Setting the elastic constant C13 of Sc2GaN3 (I4/mmm) through the choice of strain along [001] under uniaxial stress

Calculations with PBEsol in Quantum ESPRESSO 7.5 determine at which strain along [001] under uniaxial stress the elastic constant C13 of Sc2GaN3 (I4/mmm) reaches 147.4 GPa within 1.0 GPa. Calculations are available only at -4.5, -3, -1.5 and 0 %.

We start at 0 %, which gives 137.1 GPa.

The value from the first run, made at an extreme setting, is below the target. The search therefore moves to the settings on one side, starting with -3 %, which gives 156.3 GPa.

From a straight line through the last two results, the target lies at about -1.6 %. We run at -1.5 %, the nearest setting available, and obtain 146.8 GPa.

The target of 147.4 GPa is thus met within tolerance, after three runs.